Which of 11 crystals of four elements has a quasiparticle mass enhancement of 1.149, to within 0.020? The quasiparticle mass enhancement is calculated with PBEsol+DMFT in w2dynamics, one candidate at a time. Crystal structures were relaxed with r2SCAN before these calculations. The DMFT results are for the paramagnetic state at 600 K.

The maximum lasting d-shell moment of every candidate is already known from earlier calculations. The values are these.

```
candidate             max. lasting moment of a d shell (μB)
Zr2TiTaN2 (Amm2)                                       0.06
Zr2V2SeS7 (Cm)                                         0.97
TiTaSi3Ge (C2)                                         0.06
SrCa5V4O14 (Amm2)                                      0.48
TiWSi2C4 (P3m1)                                        0.09
ZrMo3CN3 (P3m1)                                        0.10
TaMoCN (R3m)                                           0.13
ZrTi2NbN4 (P4/mmm)                                     0.10
Co3PdSi3Ge (R3)                                        0.10
Sc2Ga4FeGe2 (I4/mmm)                                   0.24
PtIrWMo (Pmmm)                                         0.12
```

Earlier results for crystals of four elements show that those with a larger maximum lasting d-shell moment mostly have a larger quasiparticle mass enhancement. This guides the choice here, though the rule is drawn from crystals of four elements only.

The search starts with PtIrWMo, whose quasiparticle mass enhancement comes out at 1.069. Since the value is too low, Sc2Ga4FeGe2 is chosen for its larger maximum lasting d-shell moment of 0.24 μB. Its result is 1.145. This crystal is the one sought. The search is complete after two runs.